Here is the question. At which biaxial strain in the (001) plane does the in-plane stress of BaSn2PbO6 (Amm2) reach -4.658 GPa, within 0.500 GPa? We answer it with rev-vdW-DF2 calculations in VASP. There are runs at -1.6, -0.8, +0.8 and +1.6 %. Those are the only settings we can use.

The first run is at +0.8 %. It gives 2.216 GPa. The value came out too high. What we know is that more stretching needs more tensile stress. So -0.8 % is the sensible next step. It gives -2.402 GPa. Use the last two points for a linear estimate. That gives about -1.58 %. The available setting nearest to it is -1.6 %, with -4.977 GPa. This meets the target -4.658 GPa within the tolerance. No more runs are needed.